# Screening of crystals that contain yttrium by Debye temperature

Among 13 crystals that contain yttrium, the aim is to find one whose Debye temperature equals 369.4 K to within 20.0 K. Candidates are calculated one after another with PET-OMAD-S in UPET. The following table reports the mean nearest-neighbour distance of each candidate from earlier calculations.

```
candidate             mean nearest-neighbour distance (Å)
YMg (CsCl type)                                      3.25
YPtSb (half-Heusler)                                 2.83
LiYS2 (R-3m)                                         2.69
Y9Sc2InN12 (C2/m)                                    2.36
YScInN3 (P-3m1)                                      2.31
YTlTe2 (R-3m)                                        3.14
YSc2Al2N5 (R3m)                                      2.18
Y2O3 (P-3m1)                                         2.26
Y2Sc3InN6 (Cm)                                       2.27
NaYS2 (R-3m)                                         2.77
KYS2 (R-3m)                                          2.84
Ca2YPC (P4/mmm)                                      2.58
YAg2PS4 (C2/m)                                       2.56
```

Within crystals that contain yttrium, earlier results link a larger mean nearest-neighbour distance to a smaller value of Debye temperature in most cases. The candidates are chosen accordingly.

Starting with Y2O3, the Debye temperature is found to be 413.9 K.

Too high a value calls for a larger mean nearest-neighbour distance, so Y9Sc2InN12 (2.36 Å) follows. It gives 608.1 K.

Against the rule of thumb, the result for Y9Sc2InN12 lies further from the target. The mean nearest-neighbour distance alone does not determine the outcome, so the search proceeds. To bring the value down, the next candidate is YPtSb, with a larger mean nearest-neighbour distance of 2.83 Å. Its result is 270.9 K.

The last two results, joined by a straight line, point to a mean nearest-neighbour distance of about 2.69 Å. LiYS2, with 2.69 Å, is the closest remaining candidate and gives 370.9 K.

The crystal therefore meets the requirement, and no further candidate is examined.